The aim is to find the biaxial strain in the (001) plane at which PbF2 (fluorite) has a mean nearest-neighbour distance of 2.576 Å to within 0.002 Å, using PBE in Quantum ESPRESSO. Only -2.4, -1.2, 0, +1.2 and +2.4 % can be used as settings for the runs.

The run at +2.4 % comes out at 2.619 Å. The current value is too high. As stretching a crystal usually moves its atoms apart, 0 % is the sensible next step, and it gives 2.595 Å.

Linearly, the target should lie near -1.9 %. The closest setting available is -2.4 %, and it gives 2.575 Å. That meets the tolerance, and the search finishes after three runs.

The runs described above are listed below in the order in which they were carried out.

| strain (%) | mean nearest-neighbour distance (Å) |
|---|---|
| 2.4 | 2.619 |
| 0 | 2.595 |
| -2.4 | 2.575 |